At what biaxial strain in the (001) plane does CoPd (P4/mmm) reach a Fermi velocity of 3.18 ×10⁵ m/s, to within 0.03 ×10⁵ m/s? Calculations with PBEsol in FLEUR MaX-R8.1 can settle this. For this one, runs can be done at -1, 0, +1 and +2 % and nowhere in between.

The first run, at 0 %, gives 3.36 ×10⁵ m/s. Too high, but a single run doesn't show the trend. A second run at -1 % gives 3.53 ×10⁵ m/s. A straight line through the last two runs reaches the target at about +1.1 %. The nearest available setting is +1 %, which gives 3.17 ×10⁵ m/s. The result is within the tolerance around the target, which ends the search after three runs.

The table below lists every run from above in the order it was carried out.

```
strain (%)  mean Fermi velocity (×10⁵ m/s)
0                                     3.36
-1                                    3.53
1                                     3.17
```